Question: at which biaxial strain in the (10-10) plane does the volume per atom of Zr5CuPb3 (P6_3/mcm) reach 21.89 Å³, within 0.03 Å³? Calculations with PBE in the unnamed plane-wave code answer it. The set of possible settings is fixed. It consists of -1, -0.5, 0, +0.5 and +1 %.

First run: -1 %, giving 21.81 Å³. Because stretching a crystal usually gives it more volume and the current value is too low, the next setting to try is -0.5 %. This yields 21.96 Å³. The search ends without a match. The target 21.89 Å³ falls between the results for -1 % and -0.5 %, two neighbouring settings. Neither lies within the tolerance. -0.5 % comes closest, at 21.96 Å³. Linear interpolation puts the target near -0.73 %.